### Choice of share of Re replaced by V for a target mean nearest-neighbour distance of AlRe3 (Fm-3m)

Runs with PET-OMAD-S in UPET determine at which share of Re replaced by V the mean nearest-neighbour distance of AlRe3 (Fm-3m) comes to 2.594 Å, within 0.003 Å. Calculations are available only at 0, 33.3, 66.7 and 100 %.

The run at 66.7 % comes first and gives 2.603 Å. The value is too high. With a single run the direction is unclear, so a second run is made at 33.3 %. It gives 2.627 Å. The result moved away from the target, so the next run is at 100 %, on the other side, giving 2.594 Å. This lies within the tolerance, and the search is complete.

All runs described above, in the order performed:

| share replaced (%) | mean nearest-neighbour distance (Å) |
|---|---|
| 66.7 | 2.603 |
| 33.3 | 2.627 |
| 100 | 2.594 |